Calculations with PBEsol, performed in VASP, are used to determine the biaxial strain in the (001) plane at which Cu2Hg3Pt3 (P4mm) attains a strain normal to the plane of −0.8 %, to within 0.2 %. The set of settings at which calculations were possible is limited to -1, -0.5, +0.5 and +1 %.

A first run is made at +1 %, giving −1.5 %. At this stage the result is too low. It is known that a crystal that is stretched in a plane usually gets thinner across it, and the search therefore moves to −0.5 %. This setting gives 0.8 %. A straight line through the preceding two runs meets the target at approximately +0.54 %. Since +0.5 % is the nearest setting available, the calculation is made there, giving −0.8 %. This value meets the target of −0.8 % within the tolerance, so no further runs are required.